**A target density among crystals that contain cerium**

One candidate at a time, the density of 11 crystals that contain cerium is calculated with PBE in GPAW until one comes to 5.63 g/cm³ within 0.20 g/cm³.

Listed below is the mean atomic mass of each candidate, known beforehand.

```
candidate  structure  mean atomic mass (u)
CeCdNi4        F-43m                 81.22
CePtSi2         Cmcm                 97.84
Li8CeO6          R-3                 19.44
LaCeTa2S2       P4mm                117.51
CeS        rock salt                 86.09
CeAsS         P4/nmm                 82.37
CeFeIrP2       I-4m2                 90.03
CeO2        I4_1/amd                 57.37
CeHf3O8        Pm-3m                 66.97
CeAu4Si2        Cmmm                140.60
CeAl2Ga2      I4/mmm                 66.71
```

For crystals that contain cerium, earlier data link a higher mean atomic mass to a higher density in most cases, and this steers the selection.

Starting with CeS, the calculated density is 6.20 g/cm³. That is too high. The next candidate has a lower mean atomic mass: CeCdNi4 (81.22 u), which gives 9.12 g/cm³. The rule of thumb fails for CeCdNi4, whose result lies further from the target. The mean atomic mass is not the only factor. The search goes on. As the value is above the target, Li8CeO6 is chosen next for its lower mean atomic mass of 19.44 u. It yields 3.19 g/cm³. By a linear estimate, the target corresponds to a mean atomic mass of about 44.86 u. Of the remaining candidates, CeO2 is closest at 57.37 u. Its result is 5.21 g/cm³. A linear estimate from the last two results places the target near a mean atomic mass of 65.26 u. The closest remaining candidate is CeAl2Ga2, at 66.71 u, which gives 5.55 g/cm³. This crystal is the one sought, and the search ends.